Here the search runs over 15 films that contain bromine: the aim is an electron affinity of 1.264 eV, within 0.100 eV, and each candidate is calculated on its own with HSE06@PBE in GPAW. Each structure had first been relaxed with r2SCAN, a separate method from that used for the calculations themselves.

Earlier calculations already give the band gap of each candidate, as the table below shows.

| candidate | crystal structure | film | band gap (eV) |
|---|---|---|---|
| Ca2BrN(11-20) | R-3m | 3.7 Å | 2.0 |
| Cs3BrCl2(11-20) | P-3m1 | 9.9 Å | 5.0 |
| PbHBrO(100) | Pnma | 10.9 Å | 3.8 |
| KBrO3(11-20) | R3m | 5.9 Å | 6.1 |
| CaBrCl(110) | P2/m | 14.2 Å | 5.9 |
| CsAuBr3(100) | I4/mmm | 7.6 Å | 2.2 |
| Rb2SiI5Br(100) | I4mm | 15.8 Å | 1.2 |
| NaBrO3(001) | P2_13 | 13.3 Å | 6.2 |
| CsGeBr2Cl(010) | Cm | 4.0 Å | 4.3 |
| Cs2PtBr6(110) | Fm-3m | 11.3 Å | 2.4 |
| SrHBr(100) | P4/nmm | 8.4 Å | 4.8 |
| Rb2SnBr6(111) | Fm-3m | 6.1 Å | 2.8 |
| Cs2SnBr6(111) | Fm-3m | 18.7 Å | 2.6 |
| LiBr(001) | rock salt | 16.5 Å | 6.0 |
| Cs2SeBr6(111) | Fm-3m | 18.5 Å | 2.8 |

Previous results for films that contain bromine suggest a useful rule: where the band gap is larger, the electron affinity is mostly smaller. The search makes use of this.

For Cs3BrCl2(11-20), the first crystal calculated, the electron affinity is 1.121 eV.

That is too low, so the next candidate should have a smaller band gap: SrHBr(100), with 4.8 eV. It gives 1.296 eV.

With that result, the search has found its crystal, after two runs.